**Search over biaxial strain in the (100) plane for the volume per atom of TaMn3Zn4 (Cmmm)**

At which biaxial strain in the (100) plane does TaMn3Zn4 (Cmmm) have a volume per atom of 14.240 Å³? Tolerance 0.005 Å³. Runs use PET-OMat-S in UPET 0.3.1. We can compute at -1.5, -0.75, 0, +0.75 and +1.5 % and at no other settings.

At 0 % the value is 14.225 Å³.

The result is too low. From physics, stretching a crystal usually gives it more volume. So the search goes to +0.75 %. It gives 14.237 Å³. The result is within the tolerance. The search is finished after two runs.